### Finding the biaxial strain in the (0001) plane that gives MgCd2S3 (P3m1) a chosen volume per atom

For MgCd2S3 (P3m1), the volume per atom should reach 24.661 Å³, within 0.050 Å³. The task is to find the biaxial strain in the (0001) plane at which this happens. Each run is a PBEsol calculation in ABINIT 10.8.3. Results can be computed for 0, +1.2, +2.4 and +3.6 %, but not for any other setting.

A first run is made at 0 %. It gives 24.006 Å³. So far the result is too low. Since stretching a crystal usually gives it more volume, the next setting should be +1.2 %. The run with +1.2 % gives 24.322 Å³. I drew a straight line through the last two results. It meets the target at about +2.5 %. The nearest setting is +2.4 %, which gives 24.645 Å³. This is within the tolerance. The search is complete.